Goal: a surface energy of 1.121 J/m² (tolerance 0.030 J/m²) among 13 films that contain strontium. Method: PBEsol in VASP 6.6.1, one candidate per run.

For each candidate, the mean nearest-neighbour distance from earlier calculations is as follows.

| candidate | crystal structure | film | mean nearest-neighbour distance (Å) |
|---|---|---|---|
| SrNi2Ge2(101) | I4/mmm | 7.7 Å | 2.419 |
| SrCo2As2(101) | I4/mmm | 3.7 Å | 2.407 |
| SrB6(110) | Pm-3m | 11.8 Å | 1.873 |
| BaSrI2F2(010) | P2_1/m | 9.1 Å | 2.667 |
| SrCaSi(001) | Pnma | 9.0 Å | 3.008 |
| BaSrHgAs2(11-20) | P3m1 | 9.2 Å | 2.836 |
| SrPdPtAs2(110) | P4/nmm | 6.6 Å | 2.604 |
| SrMgCuSb2(11-20) | P3m1 | 8.9 Å | 2.751 |
| SrGeTeO6(11-20) | P312 | 10.2 Å | 1.933 |
| SrS(001) | rock salt | 12.0 Å | 2.953 |
| SrMgSe2(110) | P4/mmm | 5.9 Å | 2.759 |
| SrPb(010) | Cmcm | 12.2 Å | 3.280 |
| Sr4MgZnN4(100) | Cmmm | 10.8 Å | 2.154 |

Earlier results for films that contain strontium link the two properties: a larger mean nearest-neighbour distance mostly means a lower surface energy. I pick the candidate accordingly.

Starting candidate: SrMgSe2(110), result 0.291 J/m². The result is below the target. Next came SrCo2As2(101), with a smaller mean nearest-neighbour distance of 2.407 Å, which gave 1.133 J/m². This crystal is the one I was looking for.